Finding a crystal with a given formation energy among crystals of space group P1

To find which of 12 crystals of space group P1 reaches a formation energy of −0.52 eV/atom within 0.09 eV/atom, candidates are calculated in turn with PBEsol in VASP. The mean atomic mass of each candidate is known beforehand and appears in the table below.

| candidate | mean atomic mass (u) |
|---|---|
| Mg2AsP7 | 34.0 |
| Mg3ZnSi2Sn2O12 | 31.2 |
| Si2SnS5O | 39.0 |
| Te5Se | 119.5 |
| In10SbAs6P3 | 90.6 |
| GaIn3S6 | 60.7 |
| MgZn3Si2Ge2O12 | 30.7 |
| AlInPO5 | 31.6 |
| Pt8SeS7 | 116.5 |
| Si3GeAs4SeO | 55.2 |
| Ga4Te5Se | 99.6 |
| Ta3NbO10 | 56.8 |

In earlier results for crystals of space group P1, candidates with a higher mean atomic mass have mostly had a higher formation energy. This is used here to narrow the choice.

Starting with Te5Se, we obtain 0.00 eV/atom.

As the result exceeds the target, we turn to a crystal with a lower mean atomic mass, namely Ga4Te5Se (99.6 u), which yields −0.31 eV/atom.

Joining the last two results with a straight line points to a mean atomic mass of about 86.1 u. Among those still untried, In10SbAs6P3 (90.6 u) is nearest, and its result is −0.17 eV/atom.

The calculation for In10SbAs6P3 did not follow the rule of thumb, as its result lies further from the target. The mean atomic mass is thus only a rough guide, and the search proceeds. To bring the value down toward the target, we move to a lower mean atomic mass with GaIn3S6, whose mean atomic mass is 60.7 u. Its result is −0.57 eV/atom.

This is the crystal the search was looking for, so no further candidates need to be checked.